Here the task is to tune the biaxial strain in the (0001) plane until the mean nearest-neighbour distance of TiFeO3 (R3c) is 1.935 Å, within 0.001 Å. The runs are done with PBEsol in VASP. In this exercise, calculations are limited to 0, +0.75, +1.5 and +2.25 %.

At 0 %, the first calculation gives 1.922 Å.

We move to +0.75 %, since the value so far is too low and stretching a crystal usually moves its atoms apart. This run gives 1.925 Å.

We are closer now, but still short of the target. Going further to +2.25 % gives 1.935 Å.

This lies within the tolerance of the target, so no further runs are needed.